To settle which biaxial strain in the (010) plane yields a volume per atom of 10.279 Å³ for MnSiN2 (Pna2_1), within 0.010 Å³, a series of PBEsol calculations was run in VASP 6.6.1. Because runs can only be performed at -1, -0.5, 0, +0.5 and +1 %, the question comes down to choosing among these settings.

The first run, at −0.5 %, gives 10.339 Å³. So far the result is too high. Physics offers a guide here: stretching a crystal usually gives it more volume. Following that hint, the next run uses −1 % and yields 10.279 Å³. The result sits close enough to the target to count as a hit, and the search finishes after two runs.